This search looks for the strain along [001] under uniaxial stress that gives Na2O (antifluorite) a lattice thermal conductivity at 300 K of 8.67 W/(m K). The tolerance is 0.04 W/(m K). Each run uses PBEsol in VASP 6.6.1. The search is limited to -3, -2, -1 and 0 %. Runs cannot be made at any other setting.

The first run is at -3 %. It gives 8.93 W/(m K).
No setting lies past the one used first. That first value was too high. The search can therefore move in one direction only. It moves to -1 %, which gives 8.37 W/(m K).
The last two runs define a straight line. It meets the target near -2.1 %. The run is made at -2 %, the nearest setting, and gives 8.65 W/(m K).
This lies within the tolerance. The search took three runs.

The table lists all runs described above. They appear in the order they were made.

| strain (%) | lattice thermal conductivity at 300 K (W/(m K)) |
|---|---|
| -3 | 8.93 |
| -1 | 8.37 |
| -2 | 8.65 |